**Solution: tuning the uniaxial stress of VPtTe4 (P2/m) through the strain along [001] under uniaxial stress**

Question: for which strain along [001] under uniaxial stress is the uniaxial stress of VPtTe4 (P2/m) equal to −0.321 GPa, within 0.070 GPa? I settle it with calculations at the PBE+D3(BJ) level in VASP. Runs are only possible at -1.5, -0.75, +0.75 and +1.5 %.

Starting at −1.5 %, I get −0.689 GPa.

The result is too low. I know that more stretching needs more tensile stress, so the next setting is +0.75 %. It gives 0.344 GPa.

A straight line through the last two runs reaches the target at about −0.70 %. The nearest available setting is −0.75 %, which gives −0.359 GPa.

With this I have met the target of −0.321 GPa after three runs.